Calculations with PBEsol in the unnamed code were used to locate the biaxial strain in the (10-10) plane at which the mean nearest-neighbour distance of ZnS (P6_3mc) came to 2.3135 Å, within 0.0030 Å. Only the settings -3.6, -2.4, -1.2 and 0 % were available for the calculations.

The first run, at -3.6 %, gave 2.2803 Å.

The next step followed from the fact that stretching a crystal usually moves its atoms apart. Given that the value so far was too low, -2.4 % was evaluated and produced 2.2923 Å.

A linear estimate from the last two runs placed the target near -0.3 %. The run at 0 %, the closest available setting, yielded 2.3190 Å.

The results at -2.4 % and 0 % bracketed the target. A run at -1.2 %, within this interval, gave 2.3055 Å.

No setting satisfied the tolerance. The target of 2.3135 Å fell between the results for -1.2 % and 0 %, which are neighbours among the available settings. 0 % gave the nearest value, 2.3190 Å. A straight-line interpolation between the two results reached the target at about -0.5 %.

Each run reported above appears in the table below, listed in the order in which it was made.

| strain (%) | mean nearest-neighbour distance (Å) |
|---|---|
| -3.6 | 2.2803 |
| -2.4 | 2.2923 |
| 0 | 2.3190 |
| -1.2 | 2.3055 |